## The minimum direct gap of crystals that contain oxygen and the search for a prescribed value

One of 8 crystals that contain oxygen with a minimum direct gap of 1.512 eV, within a tolerance of 0.100 eV, is sought. The candidates are calculated in turn with r2SCAN+rVV10, using the unnamed plane-wave code. Relaxation of the crystal structures had been carried out with PBE+D3(BJ) before the present calculations were made. For all candidates the mean atomic mass is known in advance. The values are given in the following table.

```
candidate  structure  mean atomic mass (u)
As2O3         P2_1/c                 39.57
MgSn5O6           Cm                 59.49
AlBiO3           R-3                 56.79
Sn2PbO3       P2_1/m                 82.10
Bi2SeO5         Aem2                 72.12
TiBiO3           R-3                 60.97
CrMoO6            Pm                 30.49
Zn3Pb5O8        P4mm                 85.01
```

Earlier results for crystals that contain oxygen show that those with a higher mean atomic mass mostly have a smaller minimum direct gap. This is used to guide the choice of candidates.

For the first candidate, TiBiO3, the calculation gives 1.101 eV. Since the value falls short of the target, a candidate with a lower mean atomic mass is chosen, namely AlBiO3 (56.79 u). The calculation yields 3.587 eV. A linear estimate from the last two results puts the target at a mean atomic mass of about 60.28 u. The closest remaining candidate is MgSn5O6 (59.49 u), for which 1.496 eV is obtained. The result lies within the tolerance of the target, so this is the crystal that was looked for, and the search is concluded after three runs.